**Setting the volume per atom of GaN5O14 (I-4) through the biaxial strain in the (001) plane**

At which biaxial strain in the (001) plane does the volume per atom of GaN5O14 (I-4) reach 13.1 Å³, within 0.1 Å³? rev-vdW-DF2 calculations in VASP answer this. Calculations are available only at the following settings: 0, +1.5, +3 and +4.5 %.

The first run, at +1.5 %, gives 12.7 Å³. Because stretching a crystal usually gives it more volume and the value so far is too low, +4.5 % is the setting to try next. It gives 13.2 Å³. This is within the tolerance, which ends the search after two runs. An interpolation between the runs gives about +3.90 % for exactly 13.1 Å³.